The aim of this search is to find which of 13 point defects in crystals that contain silicon has a substitution energy of -0.48 eV, within 0.08 eV. The substitution energy is calculated with PET-OMAD-S in UPET 0.3.1 for one candidate at a time.

The change in volume per atom of each candidate, known from earlier calculations, is listed in the table below.

```
candidate   crystal structure                      defect  change in volume (%)
Mo5Si3                 I4/mcm  Al-doped, cell of 48 atoms                   0.3
SiGe                     R-3m  As-doped, cell of 32 atoms                   0.3
ZrTi3Si4                   Pm  Hf-doped, cell of 32 atoms                  -0.2
Si3Ge2SnC2                R3m  Ga-doped, cell of 32 atoms                  -2.0
ZrTiSi4                  F222  Ta-doped, cell of 36 atoms                  -1.2
Li15Si4                 I-43d  Ge-doped, cell of 38 atoms                   0.3
HfTi3Si4                   Pm   W-doped, cell of 32 atoms                  -1.5
TiTaSi2                 P-6m2  Al-doped, cell of 36 atoms                   0.4
WMo2Si6                  C222   P-doped, cell of 36 atoms                  -0.1
Pt2Si                    P31m  Sb-doped, cell of 27 atoms                   3.0
V3Si                    Pm-3n  Sb-doped, cell of 32 atoms                   2.0
Si7C                     C2/m   N-doped, cell of 32 atoms                  -0.6
SiGe3                    P2/m  In-doped, cell of 32 atoms                   1.4
```

Earlier results suggest a useful rule for point defects in crystals that contain silicon: where the change in volume per atom is larger, the substitution energy is mostly higher as well. The search followed this rule in choosing candidates. The search begins with Sb-doped Pt2Si, for which the calculation gives 2.19 eV. Since the result lies above the target, the next candidate should have a smaller change in volume per atom. This is Ta-doped ZrTiSi4, with -1.2 %, and its calculation gives -0.04 eV. By a linear estimate from the last two runs, the target lies at a change in volume per atom of about -2.0 %. The calculation for the nearest remaining candidate, Ga-doped Si3Ge2SnC2 with -2.0 %, gives -0.51 eV. This crystal therefore meets the target of -0.48 eV, and no further candidates need to be examined.